The density of YTe (WC type) was to be brought to 5.98 g/cm³, within 0.01 g/cm³, by choosing the biaxial strain in the (0001) plane. Each run used PBE in GPAW. Runs were possible only at 0, +0.75, +1.5 and +2.25 %.

At +2.25 %, the first run gave 5.93 g/cm³. It is known that stretching a crystal usually lowers its density. Because the current value was too low, +0.75 % was chosen next. It gave 6.05 g/cm³. A linear estimate from the last two runs put the target near +1.62 %. The run at +1.5 %, the closest setting available, gave 5.98 g/cm³. The tolerance was met at this point, and the search for 5.98 g/cm³ was complete.

All runs described above are listed below in the order in which they were made.

```
strain (%)  density (g/cm³)
2.25                   5.93
0.75                   6.05
1.5                    5.98
```